Matching a wanted surface energy within films with (0001) faces

Among 11 films with (0001) faces, we look for one with a surface energy of 0.9 J/m², within 0.1 J/m². Each candidate is calculated in turn with r2SCAN in VASP 6.6.1.

Previous calculations supply the following values of mean nearest-neighbour distance:

| candidate | crystal structure | film | mean nearest-neighbour distance (Å) |
|---|---|---|---|
| Sb(0001) | R-3m | 7.4 Å | 2.93 |
| MoSi2(0001) | P6_222 | 8.8 Å | 2.49 |
| SiO2(0001) | P3_221 | 12.7 Å | 1.59 |
| Na3Bi(0001) | P6_3/mmc | 19.2 Å | 3.15 |
| LuAl3(0001) | P6_3/mmc | 9.2 Å | 2.82 |
| ScInO3(0001) | R-3 | 19.1 Å | 2.07 |
| Bi(0001) | R-3m | 3.9 Å | 3.08 |
| WMo2(0001) | CdI2 type | 13.6 Å | 2.64 |
| Sc2O3(0001) | R-3c | 7.2 Å | 2.03 |
| ZnAg3(0001) | P6_3/mmc | 11.6 Å | 2.83 |
| B(0001) | R-3m | 4.2 Å | 1.70 |

Earlier results for films with (0001) faces show that those with a larger mean nearest-neighbour distance mostly have a lower surface energy. This guides the choice among the candidates. The first candidate is LuAl3(0001), with a surface energy of 1.4 J/m². The result is above the target. We turn to Na3Bi(0001), whose mean nearest-neighbour distance is larger at 3.15 Å, and obtain 0.3 J/m². The last two results, joined by a straight line, reach the target at a mean nearest-neighbour distance of about 2.97 Å. Next comes Sb(0001), the closest left at 2.93 Å, which gives 0.2 J/m². The calculation for Sb(0001) moved away from the target. The mean nearest-neighbour distance is therefore not the only guide, but the search goes on. To raise the result, we choose ZnAg3(0001), whose mean nearest-neighbour distance of 2.83 Å is smaller. The calculation gives 0.9 J/m². With a value this close to the target of 0.9 J/m², this crystal is the answer, found after four runs.